Screening crystals that contain phosphorus for a target mean nearest-neighbour distance

Which of 11 crystals that contain phosphorus has a mean nearest-neighbour distance of 2.38 Å, to within 0.03 Å? I answer it with r2SCAN in VASP, one candidate after another. The table below lists the mean atomic mass of each candidate, which is already known.

```
candidate       structure  mean atomic mass (u)
B3SbP2             Cmc2_1                  36.0
SiP12O20              I23                  21.8
Al2BP3               P3m1                  26.3
B6Sb2P3N             P3m1                  34.6
Ti3CuAgP6TeO24         R3                  28.1
Al2SbP                 Pm                  51.7
AlInPO5                P1                  31.6
AlGa2P3             I-4m2                  43.2
CdP2               P2_1/c                  58.1
WP2                I4/mcm                  81.9
Ga2InP3            Cmc2_1                  57.9
```

I let earlier results for crystals that contain phosphorus guide the choice. In those, the mean nearest-neighbour distance is mostly larger where the mean atomic mass is higher.

1. For Al2BP3, the first candidate, the mean nearest-neighbour distance comes out at 2.18 Å.
2. Too low, so I move to a higher mean atomic mass. B3SbP2 has 36.0 u and comes out at 2.00 Å.
3. Against the rule of thumb, B3SbP2 takes me further from the target. Clearly more than the mean atomic mass matters. Since the result lies below the target, I pick Ga2InP3, whose mean atomic mass is higher at 57.9 u. It gives 2.39 Å.

This lies within the tolerance, so the search ends with this crystal after three runs.